This memo records a search for the strain along [001] under uniaxial stress at which PbTe (rock salt) reaches a volume per atom of 35.46 Å³, give or take 0.08 Å³. All runs use r2SCAN in GPAW. The settings open to me are -2.4, -1.2, 0, +1.2 and +2.4 %. Nothing in between can be run.

At 0 % the result is 34.71 Å³. It is known that stretching a crystal usually gives it more volume. The value I have is too low, so I stepped to +2.4 % on the appropriate side and obtained 35.46 Å³. That is within tolerance, so I stopped there.